This search looks for the pressure that brings the change in volume per atom of SrTiO3 (cubic perovskite) to -0.9 % within 0.1 %, using UPET with PET-OMat-S. Only the following settings are available for runs: 1.5, 3, 4.5 and 6 GPa.

Our first setting is 3 GPa, which gives -1.7 %. Since the result falls short and a single run shows no direction, we check 1.5 GPa as well. There the value is -0.9 %. The result falls within the tolerance, which completes the search.